This entry records a search for the biaxial strain in the (0001) plane at which MgZnO2 (P3m1) attains a density of 4.076 g/cm³ to within 0.004 g/cm³, using PBE in VASP. For this question the available runs cover -1, -0.5, 0, +0.5 and +1 % only.

The search begins at 0 %, where the result is 4.112 g/cm³. So far the result is too high. It is known that stretching a crystal usually lowers its density, so +0.5 % is the natural next step, and it gives 4.093 g/cm³. Taking a straight line through the previous two runs, the target falls at about +0.95 %, and the closest setting that can be used, +1 %, produces 4.074 g/cm³. This result lies within the tolerance, and the search ends.